The aim of this part of the work was to locate the share of Ca replaced by Cd for which the mean nearest-neighbour distance of RbCaCl3 (cubic perovskite) equals 2.758 Å within a tolerance of 0.001 Å. The calculations were carried out with LDA in VASP. Since runs are possible only at 0, 25, 50, 75 and 100 %, the answer is restricted to these values.

At 100 %, the initial run gives 2.756 Å. With the first run at the edge of the range giving too low a value, the search could continue in one direction only, and the run at 50 % then gave 2.772 Å. Because the values at 50 % and 100 % lie on either side of the target, the following run was placed at 75 %, in between, and gives 2.758 Å. This is close enough to the target of 2.758 Å to fall within the tolerance, which ended the search.